Density across crystals of space group F-43m: search for a target value

The task was to identify, among 14 crystals of space group F-43m, a crystal with a density of 12.242 g/cm³ ± 0.400 g/cm³. I calculated candidates one by one using AM05 in SIESTA.

Below, each candidate is shown with its mean atomic mass, known in advance.

| candidate | mean atomic mass (u) |
|---|---|
| CsLiWO4 | 55 |
| TiAgPtRu | 113 |
| BaSrTiNbO6 | 46 |
| Al5AuS8 | 42 |
| SiCO4 | 17 |
| Li2AuGe | 71 |
| LiAl5S8 | 28 |
| Li2AgBi | 83 |
| RbIO4 | 46 |
| Al5AgS8 | 36 |
| KCaZrNbO6 | 36 |
| AlAgPtRu | 108 |
| Al5CuS8 | 32 |
| SiGeO4 | 27 |

Earlier results for crystals of space group F-43m link the two properties: a higher mean atomic mass mostly means a higher density. I pick the candidate accordingly.

I started with Al5CuS8 and obtained 3.046 g/cm³. Since the value falls short of the target, I took TiAgPtRu, whose mean atomic mass is higher at 113 u. The result was 12.520 g/cm³. This is the crystal the search was meant to find, and no further candidates need checking.